I look for the biaxial strain in the (0001) plane that gives Re (hcp) a volume per atom of 14.79 Å³, within 0.02 Å³. Method: PET-OMAD-S, run in UPET 0.3.1. I can only run the calculation at -0.75, 0, +0.75 and +1.5 %.

First run, at 0 %: 14.56 Å³.

Current result: too low. Because stretching a crystal usually gives it more volume, the next setting is +1.5 %. It gives 14.79 Å³. That meets the target of 14.79 Å³, and I end the search.